### Searching among point defects in crystals that contain arsenic for a chosen change in volume per atom

Calculations with PBEsol in VASP are made one candidate at a time, to find which of 12 point defects in crystals that contain arsenic has a change in volume per atom of 3.228 %, within 0.090 %. Each candidate's distance to the site's neighbours has been calculated before, and the values are listed below.

```
candidate,crystal structure,defect,mean distance to neighbours (Å)
AlIn6As5P2,Cm,16.7% Pb,2.764
MgSnAs2,R3m,"Cu-doped, cell of 28 atoms",2.348
BaPd2AsP,P4/mmm,25% S,2.558
Ga3AlAs4,Pmm2,"Ge-doped, cell of 32 atoms",2.506
Al7GaSb4As4,Cm,7.14% Cd,2.680
Al2InAs3,P3m1,"Zn-doped, cell of 24 atoms",2.457
FeNiAs4,R-3m,"Ge-doped, cell of 24 atoms",2.478
Al5SbAs4,R3m,"Si-doped, cell of 40 atoms",2.491
Al4AsP3,R3m,"Sb-doped, cell of 32 atoms",2.565
AlIn5As2N4,Cm,"Sn-doped, cell of 36 atoms",2.256
KMgAs,P6_3mc,"Ga-doped, cell of 24 atoms",2.532
CaAuAs,P6_3/mmc,25% La,3.250
```

Guided by earlier results for point defects in crystals that contain arsenic, the search relies on the finding that those with a larger distance to the site's neighbours mostly show a larger change in volume per atom.

The first candidate is Sb-doped Al4AsP3, and its change in volume per atom comes out as 1.632 %. Since the value is below the target, AlIn6As5P2 with 16.7% Pb follows, its distance to the site's neighbours of 2.764 Å being larger. It returns 3.178 %. This is the crystal the search was looking for, found after two runs.